The task is to find the biaxial strain in the (100) plane at which WMoTe2S2 (Cm) has a density of 7.395 g/cm³, to within 0.010 g/cm³, using calculations with r2SCAN+D3(BJ) in VASP. The calculations in this exercise can only be run at the following settings: -0.75, 0, +0.75 and +1.5 %.

A first run at 0 % gives a value of 7.472 g/cm³.

Our current result is too high, and we know that stretching a crystal usually lowers its density. This tells us which side of the range to search, and the next run, with +0.75 %, gives 7.399 g/cm³.

This lies within the tolerance of the target, so the search ends here.